The aim was to find the biaxial strain in the (0001) plane at which the band gap of TaNbAg2O6 (R3) reached 1.84 eV, within 0.02 eV. Each run was a rev-vdW-DF2 calculation in CP2K 2026.2. No runs were possible at settings other than -2, -1, 0, +1 and +2 %.

The first run, at +1 %, gave 1.94 eV.
The value was above the target. With only one run the direction was unknown, so a second run followed at +2 %, giving 2.01 eV.
From the last two runs, a linear estimate placed the target near -0.4 %. The closest setting that could be used was 0 %, where the value was 1.84 eV.
That value was close enough to 1.84 eV, and the search stopped there, having taken three runs.

All runs described above are listed below in the order in which they were carried out.

\begin{tabular}{lr}
\hline
strain (\%) & band gap (eV) \\
\hline
1 & 1.94 \\
2 & 2.01 \\
0 & 1.84 \\
\hline
\end{tabular}